Which of 12 crystals of space group C2/m that contain carbon has a mean nearest-neighbour distance of 2.14 Å, within 0.01 Å? To answer this, the mean nearest-neighbour distance is calculated candidate by candidate at the PET-MAD-S 1.6 level using UPET. For each candidate, the mean atomic mass is available in advance and is shown below.

```
candidate  mean atomic mass (u)
Mg2CdC3N6                 23.42
Sr2ZrCN4                  41.81
Ti2VCN2                   31.12
ZrTi2VC4                  35.74
TiTa2VC4                  63.59
Ti2WMoC4                  52.95
Zr8SiCN6                  53.37
TaNb3V2C6                 52.80
Ta2MoC3                   82.31
Ta3NbC2                  109.96
TiTa4WC6                  85.63
Hf5TiC2N4                 85.03
```

In the case of crystals of space group C2/m that contain carbon, earlier work shows that a higher mean atomic mass is largely associated with a larger mean nearest-neighbour distance, and the search is steered accordingly.

The initial calculation, for Ti2VCN2, returns a mean nearest-neighbour distance of 2.09 Å. The result is below the target, so ZrTi2VC4, with a higher mean atomic mass of 35.74 u, is calculated next and gives 2.15 Å. The target is reproduced within the tolerance, and this crystal is accordingly selected.